Finding a crystal with a chosen volume per atom among crystals of space group R3c that contain oxygen

Among 11 crystals of space group R3c that contain oxygen, one with a volume per atom of 12.94 Å³, within 0.07 Å³, is to be found. Candidates are calculated one by one with PET-OMat-S in UPET. For each candidate, the mean atomic mass is known in advance. It is listed here.

| candidate | mean atomic mass (u) |
|---|---|
| MnTlO3 | 61 |
| HfZnO3 | 58 |
| NaNbO3 | 33 |
| ZnSnO3 | 46 |
| CrFeO3 | 31 |
| TiVO3 | 29 |
| NaTaO3 | 50 |
| LiNbO3 | 30 |
| BiFeO3 | 63 |
| TiMnO3 | 30 |
| CoSnO3 | 45 |

For crystals of space group R3c that contain oxygen, earlier results suggest that the volume per atom tends to be larger when the mean atomic mass is higher. We let this guide the search.

1. We start with TiMnO3. The calculation gives 11.14 Å³.
2. Since the value is too low, we look for a higher mean atomic mass. MnTlO3, at 61 u, gives 12.28 Å³.
3. Too low. We therefore choose BiFeO3, whose mean atomic mass is higher (63 u), and find 12.93 Å³.

That matches the target of 12.94 Å³, and the search is complete.